For BN (rock salt), the volume per atom depends on the isotropic strain. This search finds the isotropic strain that gives a volume per atom of 4.81 Å³, within 0.09 Å³. The calculations are done with PBEsol in the unnamed plane-wave code. Only the settings -5.11, -3.04, 0, +2.47 and +5.74 % are available for runs.

Run one uses 0 %. It yields 5.28 Å³. The current value is too high. It is known that a stretched lattice has more volume per atom. The search therefore moves to -3.04 %, which gives 4.81 Å³. The result is close enough to the target. The search finishes after two runs.